## On the biaxial strain in the (010) plane required for a given volume per atom in SiGe (Cm)

The aim is to find the biaxial strain in the (010) plane at which SiGe (Cm) has a volume per atom of 21.1 Å³, to within 0.1 Å³. Calculations were carried out with PBEsol in GPAW. Only the following settings can be computed: -3, -2, -1 and 0 %.

A first calculation at 0 % gives a value of 21.5 Å³.

The result up to this point is too high. Given that stretching a crystal usually gives it more volume, the setting -2 % is taken next, and it gives 20.8 Å³.

According to a straight line through the last two values, the target should be met at roughly -1.1 %. The run at -1 %, the nearest setting available, gives 21.1 Å³.

This value meets the target within the tolerance, and the search is therefore complete.